Ionisation energy of PtSe2 (single layer) as a function of strain along the line at right angles to a shortest lattice vector under uniaxial stress

At which strain along the line at right angles to a shortest lattice vector under uniaxial stress does the ionisation energy of PtSe2 (single layer) reach 5.982 eV, within 0.004 eV? HSE06@PBE calculations in GPAW are used to find out. The calculations start from structures that had already been relaxed with PBEsol. No settings other than 0, +1, +2 and +4 % can be run.

The search begins at 0 %, with a result of 6.064 eV. Too high a value from the first run, made at the outermost setting, leaves one side to search. Running +1 % next yields 6.048 eV. The last two runs, joined by a straight line, point to about +5.1 %. At +4 %, the nearest setting available, the result is 5.983 eV. With the result this close to 5.982 eV, within the tolerance, no further runs are needed. The search took three runs.